**Finding the pressure that gives SnSeS (P3m1) a chosen lattice parameter c**

This section searches for the pressure that brings the lattice parameter c of SnSeS (P3m1) to 5.75 Å, to within 0.01 Å, using PBE+D3(BJ) calculations in VASP. For this question the available settings are 0, 0.5, 1 and 1.5 GPa. No other values can be computed.

The first run, at 0 GPa, gives 5.91 Å. Here the value is too high, and pressure usually shortens the lattice parameters. This points to 0.5 GPa as the next setting, which yields 5.83 Å. The last two results, joined by a straight line, reach the target at about 1.00 GPa. A run at 1 GPa, the nearest setting, gives 5.77 Å. The last step went the right way but not far enough, so the next run is at 1.5 GPa, further on. It gives 5.72 Å. Since the results for 1 GPa and 1.5 GPa bracket 5.75 Å but neither is within the tolerance, no available setting meets the target. The closest result, 5.77 Å, comes from 1 GPa. A linear estimate between the two puts the target at approximately 1.20 GPa.